Finding the strain along [010] under uniaxial stress at which KAuCl4 (P2_1/c) has the required volume per atom

At which strain along [010] under uniaxial stress does the volume per atom of KAuCl4 (P2_1/c) reach 28.12 Å³, within 0.01 Å³? This is answered with PET-OMAD-S calculations in UPET 0.3.1. The accessible settings are limited to 0, +0.8, +1.6 and +2.4 %, and no intermediate values can be run.

The search starts at +1.6 %, which gives 28.21 Å³.

Physically, stretching a crystal usually gives it more volume. The value so far being too high, the next run uses 0 % and produces 28.05 Å³.

Drawing a straight line through the last two results points to about +0.70 %. At +0.8 %, the nearest setting available, the result is 28.12 Å³.

The search is complete, since this value is within the tolerance.

The table below gives every run from this study in the order it was carried out.

| strain (%) | volume per atom (Å³) |
|---|---|
| 1.6 | 28.21 |
| 0 | 28.05 |
| 0.8 | 28.12 |